## Finding the right pressure for the lattice parameter a of GaSb (zinc blende)

The lattice parameter a of GaSb (zinc blende) should come to 6.0376 Å, within 0.0060 Å. The question is which pressure achieves this, and MS2 calculations in GPAW settle it. The calculations could be run only at 0, 1, 2, 3 and 4 GPa.

We start at 0 GPa. The result is 6.1080 Å.

The result is too high. Basic physics says that pressure usually shortens the lattice parameters. This makes 1 GPa the sensible next setting. It returns 6.0726 Å.

Following a straight line through the last two points leads to about 2.0 GPa. The nearest setting on offer is 2 GPa, and it yields 6.0403 Å.

That is within the tolerance, so the search ends here.